For Si3Ge2C5 (P3m1), the aim is to find the biaxial strain in the (0001) plane at which the volume per atom becomes 12.24 Å³, within 0.06 Å³. This was done with GFN1-xTB, using tblite 0.8.0. Keep in mind that we can run it at -3, -1.5, 0, +1.5 and +3 %, and at no other setting.

I started at -3 %, which gave 11.15 Å³.

The value so far is too low. Since stretching a crystal usually gives it more volume, the next setting belongs on the side that corrects this, so I tried -1.5 %, which gives 11.42 Å³.

A linear estimate from the last two runs gives about +3.1 %. The next run was therefore at +3 %, the nearest available setting, with a result of 12.28 Å³.

That meets the target within the tolerance, so there was no need to go further. In all, the search used three runs.